Selecting from crystals that contain germanium by target minimum direct gap

Calculations with HSE06 in VASP are run on one candidate at a time to find which of 12 crystals that contain germanium has a minimum direct gap of 1.29 eV, within 0.03 eV. Structures come from an earlier relaxation with rVV10. Listed below is the mean atomic mass of each candidate, known beforehand.

| candidate | structure | mean atomic mass (u) |
|---|---|---|
| ScGe2SbTe5 | P3m1 | 106 |
| GeSnBi4Te8 | C2/m | 146 |
| Sc2Ge2Te5 | P-3m1 | 97 |
| Sc2GeSb2Te7 | P3m1 | 108 |
| Y2Ge2Te5 | P-3m1 | 107 |
| GeSe | Pnma | 76 |
| Ga2Ge2O5 | P-3m1 | 41 |
| GeSb2Te2Se2 | R3m | 104 |
| InGeBiTe4 | R3m | 130 |
| Sc2Ge2Se5 | P-3m1 | 70 |
| GeSb2Te2S2 | R3m | 91 |
| Ge4Sn4Te9S3 | P1 | 100 |

For crystals that contain germanium, earlier data link a higher mean atomic mass to a smaller minimum direct gap in most cases, and this steers the selection.

A first calculation, for ScGe2SbTe5, gives 0.69 eV.

Too low, so the search moves to a lower mean atomic mass and takes Sc2Ge2Se5, with 70 u. The result is 1.27 eV.

This crystal is the one sought, and the search ends.